The task is to pick out, among 9 crystals that contain oxygen, one with a refractive index at 589 nm with excitons of 2.111, within 0.020. Each candidate is calculated in turn with HSE06+BSE in VASP 6.6.1. The crystal structures used here had previously been brought to equilibrium with HSE06. The mean atomic mass of all candidates is already available and is shown below.

```json
[
  {"candidate": "YGaO3", "structure": "R-3c", "mean atomic mass (u)": 41.33},
  {"candidate": "Mg2GeO4", "structure": "I-42d", "mean atomic mass (u)": 26.46},
  {"candidate": "GeO2", "structure": "P4_12_12", "mean atomic mass (u)": 34.88},
  {"candidate": "LuGaO3", "structure": "R-3c", "mean atomic mass (u)": 58.54},
  {"candidate": "Ba2ZrTiO6", "structure": "P4mm", "mean atomic mass (u)": 50.97},
  {"candidate": "SnSiO4", "structure": "P6_3", "mean atomic mass (u)": 35.13},
  {"candidate": "BaSrO2", "structure": "P-3m1", "mean atomic mass (u)": 64.24},
  {"candidate": "GeO2", "structure": "I-42d", "mean atomic mass (u)": 34.88},
  {"candidate": "SiO2", "structure": "P6_222", "mean atomic mass (u)": 20.03}
]
```

Past results for crystals that contain oxygen suggest that a higher mean atomic mass mostly comes with a higher refractive index at 589 nm with excitons. The search leans on that tendency when picking candidates.

For Ba2ZrTiO6, the first crystal tried, the result is 2.274. Being too high, the result points towards a lower mean atomic mass, so SnSiO4 is tried next. Its mean atomic mass is 35.13 u, and it yields 1.600. The result falls short, which calls for a crystal with a higher mean atomic mass. The choice falls on YGaO3, at 41.33 u, and the calculation gives 2.156. The search closes here with nothing found. The results so far, read together with the rule that guided each choice, place the wanted mean atomic mass between 35.13 u and 41.33 u. No candidate left to try lies in that range, and the closest any result came was YGaO3's 2.156.